For AlFe3Mo3Ge (Pm), the biaxial strain in the (010) plane is varied until the density comes within 0.010 g/cm³ of 8.010 g/cm³, with each setting calculated in GPAW at the PBE level. No setting other than 0, +0.8, +1.6 and +2.4 % can be used in a run.

The search is started at 0 %, where 8.259 g/cm³ is found.

Because stretching a crystal usually lowers its density and the current value is too high, +1.6 % is chosen for the next run. It yields 8.090 g/cm³.

From a linear estimate based on the last two results, the target is expected near +2.36 %. The closest setting that can be used is +2.4 %, where 8.007 g/cm³ is obtained.

With this result inside the tolerance, the search is complete after three runs.